We searched 12 crystals that contain aluminium for a volume per atom of 23.33 Å³ (tolerance 0.40 Å³), calculating one candidate after another with PBE in VASP 6.6.1. The table lists the known mean atomic mass of every candidate.

```
candidate	structure	mean atomic mass (u)
AlB3As4	P-43m	44.9
ScAl3F	P4mm	29.0
Al2Si	Cmmm	27.3
ScAl4	C2/m	30.6
Al2Pt	Pbam	83.0
ScAl3	R-3m	31.5
Yb2LaAl2	I4/mmm	107.8
AlC	I4/mmm	19.5
Al5P2	C2/c	28.1
AlGa2Sb3	P4/mmm	88.6
Al2Au	P6/mmm	83.6
Al2InAs3	P3m1	65.6
```

For crystals that contain aluminium, earlier results show that a higher mean atomic mass mostly goes with a larger volume per atom. The choice of candidate follows this. First up is Al2Au: its volume per atom comes out at 18.19 Å³. Since the value falls short, we chose Yb2LaAl2, with a higher mean atomic mass of 107.8 u, and obtained 28.70 Å³. The last two results, taken on a straight line, point to a mean atomic mass near 95.4 u. Next is AlGa2Sb3, closest at 88.6 u. It gives 23.44 Å³. That identifies the crystal sought, and no further candidates are needed.